Crystals that contain titanium: selection by formation energy

For 15 crystals that contain titanium, the question is which one reaches a formation energy of -0.3873 eV/atom within 0.0400 eV/atom. One candidate after another is calculated with PET-OMat-S, using UPET 0.3.1. The following table lists the mean nearest-neighbour distance of each candidate, known from earlier calculations.

```
candidate  structure  mean nearest-neighbour distance (Å)
HfTiCrN3        P3m1                                2.129
TiNbCrN3       P-3m1                                2.106
TiGe2           Cmcm                                2.636
Ti5Ge3      P6_3/mcm                                2.595
TiWN2           R-3m                                2.138
TiNb2CN2        I4mm                                2.156
Ti3InC         Pm-3m                                2.299
TiTa2C3         Cmcm                                2.197
Ti2V2SiGe       P4mm                                2.568
HfTi2N3         C2/c                                2.150
Ti2MnFe       P4/mmm                                2.570
Ti2CrB2       P4/mbm                                2.125
Ti2FeSeS3         Cm                                2.359
TiNb       CsCl type                                2.834
TiAlWC        P6_3mc                                2.279
```

Among crystals that contain titanium, a larger mean nearest-neighbour distance has mostly gone with a higher formation energy in earlier results. The choice of candidate follows this. The first candidate is TiNb, with a calculated formation energy of 0.0711 eV/atom. The value is above the target. Moving to a smaller mean nearest-neighbour distance, the search turns to Ti5Ge3 (2.595 Å), which gives -0.7008 eV/atom. According to a linear estimate from the last two results, the target corresponds to a mean nearest-neighbour distance of about 2.692 Å. The nearest remaining candidate is TiGe2, at 2.636 Å, which yields -0.4110 eV/atom. The target is met by TiGe2, which gives -0.4110 eV/atom. In total, three runs were needed.